At which pressure does the minimum direct gap of InCuCl4 (P2/m) reach 2.697 eV, within 0.020 eV? Calculations with B3LYP in the unnamed plane-wave code answer this. A prior relaxation with PBE+D3(BJ) fixes the crystal structures used here. Only the settings 0, 2, 4 and 8 GPa are available for calculation.

The search opens at 0 GPa with a result of 2.348 eV. No setting lies past the first one, and that first run gives a value that is too low. The search therefore turns to the remaining side and tries 2 GPa, which produces 2.441 eV.

A straight line through the last two runs reaches the target at about 7.5 GPa. The nearest available setting is 8 GPa, and it gives 2.686 eV. This one is within the tolerance, and the search finishes.